Finding the biaxial strain in the (0001) plane that gives ZnPbNCl (P3m1) the wanted effective hole mass

So here's the problem: for ZnPbNCl (P3m1), what biaxial strain in the (0001) plane gives an effective hole mass of 1.129 mₑ, to within 0.010 mₑ? We'll work it out with rev-vdW-DF2 calculations in Quantum ESPRESSO. The set of possible runs is limited to -3, -1.5, 0, +1.5 and +3 %.

The first run, at +1.5 %, gives 1.200 mₑ. That's too high, but one run doesn't tell us which way to go, so we try 0 % next. It gives 1.153 mₑ.

That went the right way without reaching the target. Going further, to -1.5 %, gives 1.103 mₑ. The search stops with no setting found. The two neighbours -1.5 % and 0 % bracket the target, 1.129 mₑ, but both results are outside the tolerance. We report 0 % as the closest, at 1.153 mₑ, and note that a straight line between the two results reaches the target at about -0.7 %.